The task is to find, among 11 crystals of space group Pm, one with a band gap of 0.86 eV, give or take 0.10 eV. Each candidate is calculated in turn with r2SCAN+rVV10 in VASP 6.6.1. The atomic positions and cells come from an earlier relaxation with rev-vdW-DF2.

The mean atomic mass of each candidate is known in advance, as the table shows:

```
candidate	mean atomic mass (u)
SnPb3O4	100.54
Al3B5N8	15.44
AlB5Sb6	67.63
ZrWMo2Te6Se2	115.88
MgCdSn2O4	54.77
ZrMoTe3Se	108.16
AlB5P6	22.24
Re4Te5SeS2	127.16
AlB5N6	13.76
Cr3WO12	33.24
AlB5As6	44.21
```

Among crystals of space group Pm, a higher mean atomic mass usually goes with a smaller band gap. The search uses this as a guide. Starting with ZrMoTe3Se, we get 0.00 eV. This is below the target. A candidate with a lower mean atomic mass should help, and AlB5Sb6 has one, at 67.63 u. Its result is 0.15 eV. That is too low, so the next candidate should have a lower mean atomic mass. The choice is Cr3WO12, whose mean atomic mass is 33.24 u. It gives 1.25 eV. The last two results define a straight line. It reaches the target at a mean atomic mass of roughly 45.43 u. AlB5As6, at 44.21 u, is the nearest candidate left, and it gives 0.76 eV. This crystal matches 0.86 eV closely enough. The search is over.